Screening crystals of space group P-3m1 by formation energy

Here we go through 11 crystals of space group P-3m1, calculating the formation energy of one at a time with PBEsol in SIESTA 5.4.2, until one reaches −1.710 eV/atom within 0.100 eV/atom.

The known mean atomic mass of each candidate is given in the following table.

```
candidate,mean atomic mass (u)
HfNbP2,83.34
BaZn2P2,66.01
ScAl2InO6,30.97
CuAuPd2Sn2,118.46
Cd2SnSe3,96.74
BaGa3Sn2,97.32
LaYSc2O6,41.37
HfCu2P2,73.51
GeSn2Te3,115.47
BaPb2P2,122.74
Ta4CN3,97.23
```

The choice is guided by a trend seen in earlier results for crystals of space group P-3m1: a higher mean atomic mass mostly means a higher formation energy. First we calculate BaGa3Sn2 and obtain −0.360 eV/atom. Too high, so we pick a lower mean atomic mass. For BaZn2P2, with 66.01 u, we get −0.670 eV/atom. We need a lower value, so we choose LaYSc2O6 with its lower mean atomic mass of 41.37 u. It gives −3.670 eV/atom. We did not find the crystal we were looking for. The results and the guiding rule narrow the mean atomic mass down to the range from 41.37 u to 66.01 u, yet no untried candidate on our list sits inside it. Of everything computed, BaZn2P2's value of −0.670 eV/atom came closest.